**Searching crystals of four elements for a target formation energy**

The target is a formation energy of -0.616 eV/atom, within 0.070 eV/atom. There are 11 crystals of four elements to choose from. Candidates are calculated one by one, using r2SCAN in VASP. The table lists the mean atomic mass of each candidate. These values are already known.

| candidate | structure | mean atomic mass (u) |
|---|---|---|
| MgZn3C4N8 | C2 | 23.78 |
| CuAgPdSn | Pmmm | 99.14 |
| Li7Mn4CoO12 | C2 | 21.64 |
| Ba2ZnWS6 | Fm-3m | 71.62 |
| V3Cu2TeS6 | P-62m | 49.99 |
| Ta2MoCN2 | P-6m2 | 82.98 |
| MgZn2CdO4 | P3m1 | 41.43 |
| InCu3Ag2Sn2 | Pm | 94.83 |
| Y3Mg3Ag2Hg | Amm2 | 84.00 |
| Ti3NbSi2Ge2 | Pmm2 | 54.74 |
| MnFe2PdPt2 | P4/mmm | 110.53 |

For crystals of four elements, earlier results link two properties. When the mean atomic mass is higher, the formation energy is mostly higher. The search follows this trend.

Start with InCu3Ag2Sn2. The calculation gives 0.102 eV/atom.

Too high. The next candidate needs a lower mean atomic mass. That is Ba2ZnWS6, at 71.62 u. Its result is -1.263 eV/atom.

A straight line through the last two results puts the target at a mean atomic mass of about 82.62 u. Among the crystals left, Ta2MoCN2 comes nearest, at 82.98 u. It gives -0.780 eV/atom.

Use a straight line through the two latest results. It suggests a mean atomic mass of about 86.84 u. The nearest candidate left is Y3Mg3Ag2Hg, at 84.00 u. It gives -0.184 eV/atom.

In all, four runs were made. None of them gave the wanted crystal. By the rule that guided the search, its mean atomic mass should be between 82.98 u and 84.00 u. No untried candidate has a mean atomic mass in that range. The closest value, -0.780 eV/atom, was found for Ta2MoCN2.